At which biaxial strain in its plane does the effective electron mass of GeSb2Te2S2 (single layer) come to 0.226 mₑ, within 0.040 mₑ? The question is addressed by calculations with r2SCAN, carried out in the unnamed plane-wave code. The geometries come from an earlier relaxation with rVV10. Runs can be carried out at -1.6, 0, +0.8 and +1.6 %, and at no other settings.

The first run, at 0 %, gives 0.134 mₑ.

A second run at -1.6 % serves to find the direction, as the first value is too low. This run yields 0.330 mₑ. The target 0.226 mₑ falls between the results for -1.6 % and 0 %, which are adjacent settings. Both miss the tolerance. Closest: 0 %, at 0.134 mₑ. A straight line between the two results crosses the target near -0.75 %.